This section searches for the share of Te replaced by Se that brings the longitudinal speed of sound of MgTe (zinc blende) to 3.87 km/s, to within 0.04 km/s, using r2SCAN calculations in VASP. Runs are possible at 0, 25, 50, 75 and 100 %, and not at any setting in between.

At 100 %, the first run yields 4.76 km/s. The first run used a setting at one end of the available range, and its result was too high. Only settings on one side of it remain, so the next run uses 75 %, which gives 4.49 km/s.

The last two results, joined by a straight line, reach the target at about 18 %. A run at 25 %, the nearest setting, gives 4.05 km/s. A straight line through the last two runs reaches the target at about 5 %. The nearest available setting is 0 %, which gives 3.88 km/s. Since this falls within the tolerance, the search is complete after four runs.